# Adjusting pressure to reach a set density for AlWMo (Imm2)

Calculations with PET-OMat-S in UPET serve to determine the pressure at which AlWMo (Imm2) reaches a density of 11.002 g/cm³, within 0.040 g/cm³. The accessible settings are limited to 0, 4, 8 and 16 GPa, and no intermediate values can be run.

At 0 GPa, the first run gives 10.825 g/cm³.

So far the result is too low, and pressure raises the density. This points to 4 GPa as the next setting, which yields 11.026 g/cm³. This is within the tolerance of the target, and the search ends.